Which of 12 crystals of three elements has an effective electron mass of 0.84 mₑ, within 0.08 mₑ? The effective electron mass is calculated for one candidate at a time, with MS2 in VASP 6.6.1. The geometries come from an earlier relaxation with PBEsol.

For each candidate, the minimum direct gap was calculated earlier. These values appear below.

| candidate | minimum direct gap (eV) |
|---|---|
| Hf3TiO8 (P-43m) | 3.898 |
| TiSiC2 (P3m1) | 1.289 |
| ScAlO3 (R3c) | 5.424 |
| Yb2Ti2O7 (Fd-3m) | 3.044 |
| YInN2 (I4_1/amd) | 1.642 |
| LaY2N3 (P-3m1) | 0.456 |
| Lu2Ti2O7 (Fd-3m) | 3.040 |
| Si3GeO8 (C2/m) | 4.468 |
| LaTaO4 (P-4m2) | 2.706 |
| TaNb3N4 (Pmm2) | 0.761 |
| BPC2 (Pmm2) | 1.293 |
| TiGe2O6 (C2) | 4.588 |

In crystals of three elements, the minimum direct gap and the effective electron mass mostly rise together, as earlier results show. Those with a larger minimum direct gap thus tend to have a larger effective electron mass. This guided the search.

The first candidate is YInN2. Its effective electron mass is 0.18 mₑ.

This is too low. A crystal with a larger minimum direct gap is next. This is Lu2Ti2O7, with a minimum direct gap of 3.040 eV. It gives 0.93 mₑ.

A straight line through the two latest results points to a minimum direct gap near 2.872 eV. LaTaO4 has a minimum direct gap of 2.706 eV, the closest among those left. The result is 0.83 mₑ.

This is the crystal that was looked for. No further crystals were checked.